Target: a mean nearest-neighbour distance of 2.82 Å, within 0.03 Å. Candidates: 8 crystals of four elements. Method: PET-OMAD-S in UPET, one candidate at a time. The table lists the mean atomic mass of each candidate. These values are already known.

| candidate | structure | mean atomic mass (u) |
|---|---|---|
| Si6Ge2PbC5 | R3m | 41.5 |
| MgCd2TeSe2 | P3m1 | 89.1 |
| Al4GaInP6 | C222 | 39.9 |
| Ca2ZnWO6 | P2_1/c | 42.5 |
| KNaSiAs2 | Ima2 | 48.0 |
| AlIn2BiP2 | P3m1 | 87.9 |
| BiSbTe2Se | C2 | 133.0 |
| Ba3CaRu2O9 | P-3m1 | 53.2 |

The search relies on a rule for crystals of four elements. From earlier results, those with a higher mean atomic mass mostly show a larger mean nearest-neighbour distance. Candidate 1 is Ba3CaRu2O9, with a result of 2.14 Å. Too low. We pick a candidate with a higher mean atomic mass, BiSbTe2Se (133.0 u). The result is 2.83 Å. The search is complete. This is the crystal it was looking for.